The question here is at which biaxial strain in the (010) plane the Fermi velocity of ZrHf3 (Pmm2) reaches 3.075 ×10⁵ m/s, within 0.020 ×10⁵ m/s. Calculations with PBE in ABINIT are used to answer it. Before these calculations, the structures were relaxed with PBEsol. Calculations can be run only at the following settings: -2.4, -1.2, 0, +1.2 and +2.4 %.

At +2.4 %, the first calculation gives 3.536 ×10⁵ m/s. The starting setting sat at the edge of what is available, and the value it produced is too high. That leaves only settings on one side. Running +1.2 % next gives 3.442 ×10⁵ m/s.

A linear estimate from the last two runs puts the target at about -3.5 %. We run the nearest available setting, -2.4 %, and get 3.063 ×10⁵ m/s. That result is close enough to 3.075 ×10⁵ m/s, and the search stops.